## Picking out a crystal with the right minimum direct gap from crystals of three elements

Among 9 crystals of three elements, we look for one whose minimum direct gap comes to 1.72 eV, allowing 0.10 eV either way. We calculate the minimum direct gap with optB86b-vdW in VASP 6.6.1, one crystal at a time. These calculations did not relax the structures themselves. The structures had already been relaxed with LDA.

We already know the mean atomic mass of every candidate. It is shown in the table below.

\begin{tabular}{lr}
\hline
candidate & mean atomic mass (u) \\
\hline
Cd2HgCl6 (Immm) & 70.90 \\
ZrSi5N8 (I-4) & 24.55 \\
Cd2HgF6 (Immm) & 59.93 \\
CaBe2As2 (P-3m1) & 41.59 \\
LiNbO3 (R3c) & 29.57 \\
Ru4Si3Ge (R3) & 70.15 \\
Os4Si3Ge (R3) & 114.73 \\
Si14GeSn (P-42m) & 36.53 \\
ZrTi3O8 (C2/m) & 30.23 \\
\hline
\end{tabular}

Earlier results for crystals of three elements show that those with a higher mean atomic mass mostly have a smaller minimum direct gap. We can use this to guide our choice among the candidates.

1. We start with LiNbO3, whose minimum direct gap comes out as 3.48 eV.
2. To bring the value down, a crystal with a higher mean atomic mass is needed. Cd2HgCl6, with a mean atomic mass of 70.90 u, gives 1.78 eV.

This lies close enough to 1.72 eV, so the search ends with this crystal after two runs.